Using UPET and PET-OMat-S, the Debye temperature of 8 crystals of space group C222 that contain oxygen is calculated candidate by candidate until one reaches 367 K within 5 K.

The mean atomic mass of each candidate is already known and listed below.

```
candidate  mean atomic mass (u)
ZrTiMo2O8                 38.25
TaNbV2O8                  41.98
Hf3WO8                    70.61
Zr3HfO8                   48.35
ZrHf3O8                   62.89
Ti2NbVO8                  30.63
HfVMo2O8                  45.78
HfTa2VO8                  59.94
```

Here we rely on earlier results for crystals of space group C222 that contain oxygen, in which a higher mean atomic mass mostly goes together with a lower Debye temperature.

The first candidate is Hf3WO8, whose Debye temperature comes out as 309 K. Too low, then. Next is HfTa2VO8, whose mean atomic mass of 59.94 u is lower, and it yields 378 K. A straight line through the last two results puts the target at a mean atomic mass of about 61.64 u. Of the remaining candidates, ZrHf3O8 (62.89 u) comes nearest and gives 368 K. Since this crystal meets the target, the search is complete after three runs.